At which biaxial strain in the (111) plane does the density of Ru (fcc) reach 12.30 g/cm³, within 0.02 g/cm³? r2SCAN calculations in the unnamed code answer this. No setting other than -1, -0.5, 0, +0.5 and +1 % can be run.

Starting point: 0 %, giving 12.38 g/cm³. The current result is too high. Because stretching a crystal usually lowers its density, the step goes to +0.5 %. It gives 12.29 g/cm³. The result is close enough to 12.30 g/cm³, and the search ends here. Between the runs, interpolation gives about +0.444 % for a value of exactly 12.30 g/cm³.